The aim is the pressure giving VWAs2Cl2 (P-6m2) a lattice parameter a of 2.92 Å, within 0.01 Å, found by PBE+D3(BJ) calculations in VASP. The computed data cover only the settings 0, 2, 4 and 6 GPa.

Run one, at 0 GPa, gives 2.97 Å. With the current value too high, the search moves to 4 GPa, because pressure usually shortens the lattice parameters. This setting gives 2.94 Å. By a straight line through the two latest runs, the target lies at about 6.7 GPa, so 6 GPa is next, giving 2.92 Å. As this lies within the tolerance, no further runs are needed. The search took three runs.